Here is the question. At which share of O replaced by N does the gap between filled and empty levels of ZnSiO3 (Imm2) reach 0.273 eV, within 0.060 eV? We answer it with PBEsol calculations in the unnamed plane-wave code. The catch is that runs exist for 0, 5.56, 8.33 and 16.67 % and for nothing in between.

At 16.67 %, the first run gives 0.123 eV.

At the extreme setting used first, the computed value is too low. The remaining settings lie on a single side, and 8.33 % is taken next. It gives 0.313 eV. This meets the target 0.273 eV within the tolerance. No more runs are needed.